For Al4SbAs3 (P-43m), which share of Al replaced by Ga gives a Poisson's ratio of 0.2500, within 0.0007? I find out by running r2SCAN calculations in GPAW 26.7.0. I can only run the calculations at 0, 25, 50, 75 and 100 %, so the answer must be picked from these settings.

I start at 75 % and get 0.2447. The value is below the target. With a single run I cannot tell the direction, so I try 100 % next and get 0.2412. The result moved the wrong way, so I turn around and run at 50 %. I get 0.2484.

I keep going the same way, to 0 %, since the last step was right but too short. It yields 0.2555. The runs at 0 % and 50 % lie on either side of the target. I pick 25 % between them and get 0.2521. The target of 0.2500 falls between the results of the neighbouring settings 25 % and 50 %, and neither lies within the tolerance. So I end without a match and note 50 % as the closest, with 0.2484. Drawing a straight line between the two results, I estimate about 39 %.